## A search over the strain along [001] under uniaxial stress for the volume per atom of SrTi2PbO6 (Imm2)

The volume per atom of SrTi2PbO6 (Imm2) depends on the strain along [001] under uniaxial stress, and the task is to find the setting at which it equals 12.538 Å³ within 0.020 Å³. All calculations use MACE-MPA-0 in MACE 0.3.16. Only the settings -1.5, 0, +1.5 and +3 % are available for the runs.

As a starting point, a run at +3 % yields 12.957 Å³. So far the value is too high. Since stretching a crystal usually gives it more volume, the next setting should lie on the side that corrects this, and 0 % was chosen. It gave 12.675 Å³. A linear estimate from the last two points puts the target at roughly -1.5 %. The next run is therefore made at -1.5 %, the nearest available setting, and gives 12.550 Å³. This is close enough to the target to end the search, which took three runs in total.